### The minimum optical phonon frequency of NiSi2 (fluorite) as a function of shear strain between [001] and [110]

We want to find the shear strain between [001] and [110] at which the minimum optical phonon frequency of NiSi2 (fluorite) comes to 297.7 cm⁻¹, to within 1.0 cm⁻¹, and use PBEsol calculations in the unnamed code for this purpose. We cannot choose the setting freely, because runs are possible only at 0, +1.5, +3 and +4.5 %.

At 0 %, the starting point, the result is 310.3 cm⁻¹. Since the first run, made at the end of the range, gave a value that was too high, every setting that could lower it lies on the same side. We take +1.5 % next and find 303.9 cm⁻¹. A straight line through the last two runs reaches the target at about +3.0 %. The nearest setting available is +3 %, which gives 297.1 cm⁻¹. With this value inside the tolerance, the search is complete after three runs.